Which of the point defects in crystals that contain germanium has the maximum gap near the Fermi level we want?

Among 13 point defects in crystals that contain germanium, the aim is one with a maximum gap near the Fermi level of 0.48 eV, give or take 0.07 eV. The maximum gap near the Fermi level is calculated with PBE in CP2K for one candidate after another. Previous calculations supply the distance to the site's neighbours for all of the candidates, collected here.

| candidate | crystal structure | defect | mean distance to neighbours (Å) |
|---|---|---|---|
| HfGeO4 | Cmmm | 25% F, −0.8% biaxial strain in the (010) plane | 2.086 |
| GeO2 | P4_2/mnm | Ga-doped, cell of 24 atoms | 1.982 |
| Si3Ge3N8 | Pm | Ga-doped, cell of 28 atoms | 1.896 |
| Hf2GeSnO8 | Immm | Sc-doped, cell of 36 atoms | 2.108 |
| Ge3N4 | P6_3/m | V-doped, cell of 28 atoms | 1.872 |
| Mg2Ge | antifluorite | Sn-doped, cell of 48 atoms | 2.900 |
| Si4Ge5Sn | Cm | C-doped, cell of 30 atoms | 2.085 |
| Si5Ge3 | P-43m | Ga-doped, cell of 32 atoms | 2.446 |
| Si3Ge | Pm | Al-doped, cell of 24 atoms | 2.443 |
| SiGe | wurtzite | P-doped, cell of 48 atoms | 2.368 |
| Si7Ge | P-43m | Al-doped, cell of 64 atoms | 2.427 |
| SiGeN2O | P2_1 | 25% S | 2.339 |
| GeC | zinc blende | As-doped, cell of 32 atoms | 2.337 |

Earlier results for point defects in crystals that contain germanium show that those with a larger distance to the site's neighbours mostly have a smaller maximum gap near the Fermi level, which helps guide the choice.

A calculation for Sn-doped Mg2Ge opens the search and yields 0.36 eV. Since the value is below the target, Ga-doped Si5Ge3 follows, its distance to the site's neighbours of 2.446 Å being smaller. It returns 0.53 eV. This crystal fits, and the search ends here.